The target is a volume per atom of 11.71 Å³ for YSc4GaN6 (Cm), with a tolerance of 0.01 Å³. The setting to be varied is the biaxial strain in the (100) plane. All runs use r2SCAN in VASP. Only the settings -0.5, 0, +0.5 and +1 % can be computed. Values between them are not available.

At 0 %, the starting point, the value is 11.80 Å³.

The current value is too high. We recall that stretching a crystal usually gives it more volume. This points to -0.5 % as the next setting, and the calculation gives 11.71 Å³. This is within the tolerance. No further run is needed.